At which strain along [001] under uniaxial stress does the volume per atom of Ba2TiSnO6 (P4/mmm) reach 13.464 Å³, within 0.008 Å³? Calculations with rigid-ion Morse in LAMMPS 22 Jul 2025 answer this. The calculations are limited to 0, +1, +2 and +3 %.

First result: 13.580 Å³, at +3 %.

With the value too high and given that stretching a crystal usually gives it more volume, the search continues at +1 %: 13.468 Å³.

The result is within tolerance, which ends the search after two runs.